### Which biaxial strain in the (0001) plane gives Pt3Se4S2 (P3m1) the wanted mean nearest-neighbour distance

This search looks for the biaxial strain in the (0001) plane at which the mean nearest-neighbour distance of Pt3Se4S2 (P3m1) comes to 2.481 Å, within 0.001 Å, using PBE+D3(BJ) in the unnamed code. We can run calculations only at 0, +0.5, +1 and +1.5 %.

We start at 0 % and obtain 2.477 Å.
Because stretching a crystal usually moves its atoms apart, a result that is too low points to +1 % as the next setting. That run gives 2.485 Å.
The last two runs, joined by a straight line, point to roughly +0.50 %. At +0.5 %, the nearest available setting, the result is 2.481 Å.
This lies within the tolerance of the target, so the search ends here.